Goal: a minimum direct gap of 1.409 eV (within 0.060 eV) for GeSn (zinc blende), to be reached by adjusting the thickness of a hydrogen-capped film with (110) faces. All runs used LDA in CP2K. The runs were limited to 4.3, 6.5, 8.6 and 10.8 Å. No other settings were possible.

The series began at 4.3 Å, with a result of 2.011 eV.
The result of the first run, made at an end of the range of settings, was too high. That left only the settings on one side. 6.5 Å was tried next and gave 1.450 eV.
The search ended here, since the result was inside the tolerance. Total: two runs.